A target elastic constant C12 among crystals of space group R-3m

Among 9 crystals of space group R-3m, we search for one with an elastic constant C12 of 138 GPa within 5 GPa, calculating each candidate separately with MACE-MPA-0 in MACE.

The table below lists the volume per atom of every candidate, taken from earlier calculations.

| candidate | volume per atom (Å³) |
|---|---|
| Hf2V3N5 | 9.9 |
| Zn2PdPtO4 | 12.1 |
| NbAlC2 | 10.8 |
| CaZnO2 | 12.0 |
| Cd7Se5S2 | 22.9 |
| Al4Rh | 15.5 |
| CaSnSe2 | 27.9 |
| Pd5Ge2 | 15.8 |
| Mg6CdO7 | 10.2 |

Among crystals of space group R-3m, a larger volume per atom has mostly come with a lower elastic constant C12 in earlier results. The search used this to decide which candidate to try. Starting with Al4Rh, the calculated elastic constant C12 is 64 GPa. Because this is too low, we move to a smaller volume per atom and calculate Hf2V3N5, whose volume per atom is 9.9 Å³. This gives 168 GPa. A straight line through the last two results suggests a volume per atom near 11.5 Å³. Of those remaining, CaZnO2 (12.0 Å³) is closest, and it gives 113 GPa. From a straight line through the last two results, the target should lie at a volume per atom of about 11.0 Å³. NbAlC2, at 10.8 Å³, is the nearest of those left and gives 164 GPa. From the results so far and the rule that guided the search, the wanted crystal should have a volume per atom between 10.8 Å³ and 12.0 Å³. None of the untried candidates lies in this range. The closest result was that of CaZnO2, with 113 GPa.